**Finding the biaxial strain in the (001) plane that gives AgHgAsS3 (Cc) a desired in-plane stress**

Calculations with PBE in VASP are used to determine the biaxial strain in the (001) plane at which AgHgAsS3 (Cc) reaches an in-plane stress of −0.358 GPa, allowing a deviation of 0.070 GPa. Calculations are available only at -1, -0.5, +0.5 and +1 %, so the answer can be given only in terms of these settings.

The search begins at +1 %, where the calculation yields 0.683 GPa.

The present value is too high. Given that more stretching needs more tensile stress, the appropriate step is towards +0.5 %, and the run at that setting returned 0.342 GPa.

A linear estimate from the two latest runs gives about −0.53 % for the target, and the nearest available setting, −0.5 %, produces −0.353 GPa.

This falls within the tolerance around the target of −0.358 GPa, so the search closes after three runs.